Tuning the band gap of C (diamond) by strain along [001] under uniaxial stress

We determine the strain along [001] under uniaxial stress at which the band gap of C (diamond) reaches 5.817 eV, within 0.040 eV, using GFN1-xTB calculations in tblite 0.8.0. Calculations are available only at -3, -2, -1 and 0 %.

A first run at 0 % returns 6.040 eV. The first run sat at the edge of the available settings and exceeded the target. The search therefore moved inward to -2 %, where the result was 5.544 eV. A straight line through the two most recent points meets the target near -0.9 %. The run at -1 %, the nearest possible setting, yields 5.792 eV. The search ends at -1 %, where the result, 5.792 eV, agrees with 5.817 eV within the tolerance.